Among 8 crystals that contain silver, the one with an effective hole mass of 1.390 mₑ, within 0.060 mₑ, is sought. The effective hole mass is calculated with r2SCAN in GPAW for one candidate at a time.

Values of band gap from earlier calculations are given for each candidate in the following table.

```
candidate      structure  band gap (eV)
Ba2AgSb          Heusler          0.436
In2Ag2TeS3            C2          0.709
CsKLaAgCl6         F-43m          3.973
Ag2SbPS6              Cm          1.082
LiAgS       half-Heusler          0.678
Cs2TaAgS4           Fddd          2.871
Rb2TaAgS4           Fddd          2.833
K2TaAgS4            Fddd          2.757
```

Candidates are selected using a trend found in earlier results for crystals that contain silver: those with a larger band gap mostly have a larger effective hole mass.

1. As the first candidate, In2Ag2TeS3 is calculated, and its effective hole mass comes out as 0.283 mₑ.
2. A larger band gap is sought in the next candidate because the last result lies below the target. This leads to Rb2TaAgS4, with 2.833 eV, which gives 1.542 mₑ.
3. A linear estimate from the last two results places the target near a band gap of 2.577 eV. The closest remaining candidate is K2TaAgS4, at 2.757 eV, which yields 1.399 mₑ.

The target is thereby met within the tolerance, and this crystal is taken as the one looked for.